### Pressure as a control on the lattice parameter c of VPb2BiO6 (P4/mmm)

This search targets a lattice parameter c of 7.9413 Å, within 0.0090 Å, for VPb2BiO6 (P4/mmm). The variable is the pressure, and PBEsol calculations in the unnamed plane-wave code supply each value. Only the settings 0, 3, 6 and 12 GPa enter the calculations, so the answer must come from among them.

A first run at 3 GPa returns 8.0571 Å. The search now has a value that is too high. Because pressure usually shortens the lattice parameters, it turns to 12 GPa, and this run produces 7.9407 Å. This meets the target of 7.9413 Å within the tolerance, so no further runs are needed.